The task: among 11 crystals of the WC type, find one with a formation energy of -0.4671 eV/atom, give or take 0.0300 eV/atom. Each candidate is calculated separately with PET-MAD-S 1.6, using UPET. Here is the mean nearest-neighbour distance of each candidate, taken from earlier calculations.

```
candidate,mean nearest-neighbour distance (Å)
MoP,2.455
MoN,2.182
AgAu,2.902
YN,2.456
ZnPb,2.995
LuMg,3.321
TiCu,2.698
AlRu,2.559
WP,2.459
IrRu,2.682
CdAg,2.949
```

This trend holds for crystals of the WC type in earlier results: a larger mean nearest-neighbour distance mostly comes with a higher formation energy. It helps us decide which candidate to try.

The first candidate is TiCu. Its formation energy comes out as 0.1276 eV/atom.

Too high a result points to a smaller mean nearest-neighbour distance, and MoP, at 2.455 Å, is calculated next, yielding -0.6951 eV/atom.

The last two results define a straight line that meets the target at a mean nearest-neighbour distance of around 2.522 Å. The nearest remaining crystal is AlRu (2.559 Å), which gives -0.4484 eV/atom.

This crystal fits the target, and the search is done.